# Target density of states near the Fermi level in films that contain silicon: candidate search

Target: a density of states near the Fermi level of 0.592 states/eV per atom, within 0.020 states/eV per atom, among 12 films that contain silicon. Candidates are calculated one at a time with PBEsol in Quantum ESPRESSO 7.5. The mean nearest-neighbour distance of each candidate is known from earlier calculations:

```
candidate        crystal structure    film  mean nearest-neighbour distance (Å)
NiPtSiGe(110)                 P4mm   9.5 Å                               2.3490
MoSiGe(110)                   I4mm   4.6 Å                               2.5114
Ru2Si(001)                    Pnma  11.1 Å                               2.4146
NbIrSi(100)                   Pnma   9.6 Å                               2.4664
PdPtSi(010)                   Amm2   3.7 Å                               2.3406
Si5GeC2(11-20)                 R3m   4.9 Å                               2.0556
ScVSi2Ge2(010)                Amm2   3.6 Å                               2.4991
TiPdSi2(010)                Pmn2_1  11.4 Å                               2.4901
ZrTiSi4(010)                   P-1  10.0 Å                               2.4730
La2HgSi2Pb(010)               Imm2   4.6 Å                               2.7580
TiNiSi4(11-20)                R-3m   3.6 Å                               2.2994
NbSiC2(11-20)                  R3m   8.0 Å                               1.9017
```

Earlier results for films that contain silicon show that those with a larger mean nearest-neighbour distance mostly have a higher density of states near the Fermi level. This guides the choice of candidates.

The search begins with NbIrSi(100), which gives 0.498 states/eV per atom.

Below target. MoSiGe(110), whose mean nearest-neighbour distance is larger at 2.5114 Å, gives 0.737 states/eV per atom.

Above target. ZrTiSi4(010), whose mean nearest-neighbour distance is smaller at 2.4730 Å, gives 0.503 states/eV per atom.

The value is too low. ScVSi2Ge2(010), with a larger mean nearest-neighbour distance of 2.4991 Å, comes next and gives 0.882 states/eV per atom.

A candidate with a smaller mean nearest-neighbour distance should bring the value down. The next one is TiPdSi2(010), whose mean nearest-neighbour distance is 2.4901 Å, and it gives 0.579 states/eV per atom.

This crystal matches the target of 0.592 states/eV per atom. The search ends after five runs.